Using LDA in GPAW with local orbitals, candidates from 13 crystals of three elements are calculated one after another to find a band gap of 0.97 eV, within 0.20 eV. The crystal structures had been relaxed with PBEsol before these calculations.

Each candidate's mean atomic mass, known beforehand, appears in the table below.

| candidate | structure | mean atomic mass (u) |
|---|---|---|
| Si8Ge3C5 | I-4m2 | 31.4 |
| ScAuGe | half-Heusler | 104.9 |
| SnSiO4 | Cmmm | 35.1 |
| Mg2PCl | P-6m2 | 28.8 |
| ZnCd2S3 | P3m1 | 64.4 |
| YTiGe | P4/nmm | 69.8 |
| GePbO4 | Cmmm | 57.3 |
| MgGeSe3 | R-3 | 66.8 |
| MgCd2S3 | P3m1 | 57.6 |
| Al2CuSn | P4mm | 59.1 |
| BeSiN2 | Pna2_1 | 16.3 |
| CuSnBi2 | Pm | 150.1 |
| AlPO4 | I-4 | 20.3 |

For crystals of three elements, earlier results point to a link: a higher mean atomic mass usually comes with a smaller band gap. The search uses this as a guide.

The search opens with MgCd2S3, which gives 1.36 eV. With the result too high, ZnCd2S3 is chosen for its higher mean atomic mass of 64.4 u. It yields 1.03 eV. Its value matches the target of 0.97 eV within the tolerance, so the search ends here.